The question is which of 13 crystals that contain cadmium has a formation energy of -0.85 eV/atom, within 0.05 eV/atom. I calculated candidates one at a time using PBE in the unnamed code.

From earlier calculations I have the mean nearest-neighbour distance for every candidate:

| candidate | structure | mean nearest-neighbour distance (Å) |
|---|---|---|
| CdPt3 | Cu3Au type | 2.855 |
| CdHgPb3Se5 | Imm2 | 2.825 |
| Al2Cd3Pd3 | Pmm2 | 2.786 |
| ZnCdGeO4 | Pmma | 1.975 |
| ZnCdSb4 | F222 | 2.802 |
| Cd4Pb2TeS5 | P3m1 | 2.665 |
| ZnCd3Te4 | P-43m | 2.760 |
| Li2CdSiSe4 | I-4 | 2.421 |
| MgZn3Cd2Hg2Se8 | Cm | 2.548 |
| MgZn2CdO4 | Amm2 | 2.011 |
| Zn2CdSb2P4 | P-42m | 2.603 |
| RbCd2AsSe | I-4m2 | 2.788 |
| Zn3CdTe2S2 | Cmm2 | 2.496 |

The choice follows a trend seen earlier among crystals that contain cadmium, where a larger mean nearest-neighbour distance mostly goes with a higher formation energy.

The search starts at CdHgPb3Se5, whose formation energy is -0.37 eV/atom. Since the result is above the target, I picked MgZn3Cd2Hg2Se8, with a smaller mean nearest-neighbour distance of 2.548 Å. Its result is -0.62 eV/atom. Above the target, so I went to a smaller mean nearest-neighbour distance. Zn3CdTe2S2 (2.496 Å) gives -0.56 eV/atom. The result for Zn3CdTe2S2 moved away from the target, against the rule of thumb, so mean nearest-neighbour distance is not all that counts. I continued the search. To bring the value down I chose Li2CdSiSe4, with a smaller mean nearest-neighbour distance (2.421 Å). It gives -0.84 eV/atom. This crystal fits the target within the tolerance, and I stopped the search after four runs.